### The transverse speed of sound of crystals that contain manganese and the choice of a crystal

Among 12 crystals that contain manganese, one with a transverse speed of sound of 3.175 km/s, within 0.090 km/s, is sought. Candidates are calculated one at a time with PET-OMat-S in UPET.

The table below lists the mean nearest-neighbour distance of every candidate, taken from earlier calculations.

| candidate | structure | mean nearest-neighbour distance (Å) |
|---|---|---|
| Ta3Mn3Al2 | R3m | 2.5803 |
| MgMn6Al3As3 | P-6m2 | 2.5594 |
| MnFe3Co2 | P4/mmm | 2.4503 |
| MnCoNiPt | Pmmm | 2.5911 |
| MnSnS2 | C2/m | 2.6936 |
| MnPd3 | Cu3Au type | 2.7718 |
| Li6MnCoN4 | I222 | 1.9938 |
| MnGa4Ir3 | Im-3m | 2.6226 |
| MnCo2 | cubic Laves | 2.4891 |
| MnCr2CoB2 | Cm | 2.1356 |
| MnRu | CsCl type | 2.5922 |
| Mn2Fe3Co3 | R-3m | 2.4587 |

In crystals that contain manganese, as earlier results show, the transverse speed of sound mostly falls as the mean nearest-neighbour distance rises, being lower where the mean nearest-neighbour distance is larger, and the choice follows this.

1. The calculation for MnCoNiPt, taken first, yields 2.814 km/s.
2. The result is too low, which points to a smaller mean nearest-neighbour distance. The next candidate is therefore MnCo2, with a mean nearest-neighbour distance of 2.4891 Å, and it gives 2.570 km/s.
3. Against expectation from the mean nearest-neighbour distance, the result for MnCo2 lies further from the target. Further candidates follow. Since the result is too low, MnFe3Co2 is taken next, with its smaller mean nearest-neighbour distance of 2.4503 Å. It gives 3.220 km/s.

This crystal matches the target, and the search ends here.